**Screening crystals that contain boron for a target formation energy**

The goal is a formation energy of 0.43 eV/atom, to within 0.06 eV/atom, among 14 crystals that contain boron. Candidates are calculated one after another with PBE+D3(BJ) in VASP.

The mean nearest-neighbour distance of each candidate is known from earlier calculations:

```
candidate,structure,mean nearest-neighbour distance (Å)
B4AsN3,Imm2,1.5327
AlB5N6,P-62m,1.4868
BSb2AsP2,Cm,2.2366
AlB3P4,P-6m2,1.9815
AlGa2B3As6,P3m1,2.2360
B2SbAs3,P-6m2,2.2006
Al2B4P3N3,Cm,1.6405
CuB2I8,P-3m1,2.2971
Al3InB4N8,Pmm2,1.5935
Ga2B3PN4,R3m,1.7059
InB7N8,Cmm2,1.4922
GaB7P2N6,Cm,1.5418
InB5N6,Amm2,1.4964
AlB6N7,Fmm2,1.4661
```

In earlier results for crystals that contain boron, mean nearest-neighbour distances and formation energies mostly rise together: a larger mean nearest-neighbour distance, a higher formation energy. The selection follows this trend.

1. First run: Al2B4P3N3, giving −0.34 eV/atom.
2. Below the target. Next is B2SbAs3, whose mean nearest-neighbour distance is larger at 2.2006 Å, with a result of 0.42 eV/atom.

It meets the target 0.43 eV/atom, and the search ends with this crystal.